### Crystals that contain selenium and their minimum direct gaps: finding a match

The goal is a minimum direct gap of 6.0 eV, with a tolerance of 0.1 eV, among 8 crystals that contain selenium. We work through them one by one with MVS calculations in VASP. The structures weren't relaxed again. They had been relaxed with r2SCAN+D3(BJ) before. We start with the mean atomic mass, which is known for all of them.

```
candidate    structure  mean atomic mass (u)
BeSe       zinc blende                 43.99
Bi2SeO5           Aem2                 72.12
BeSe         NiAs type                 43.99
BeSe          wurtzite                 43.99
Ga4Te3Se            Pm                 92.58
GaInSeS2        Cmc2_1                 65.53
BeSe             P-3m1                 43.99
Se2C              Pnma                 56.65
```

We can lean on what is known for crystals that contain selenium. There, those with a higher mean atomic mass have mostly shown a smaller minimum direct gap, and this guides the choice. So we try Bi2SeO5 first, and the minimum direct gap is 3.5 eV. We're under the target, so the next candidate should have a lower mean atomic mass. BeSe (zinc blende) has 43.99 u, and it comes out at 6.0 eV. This result falls within the tolerance, which makes this crystal the one being looked for.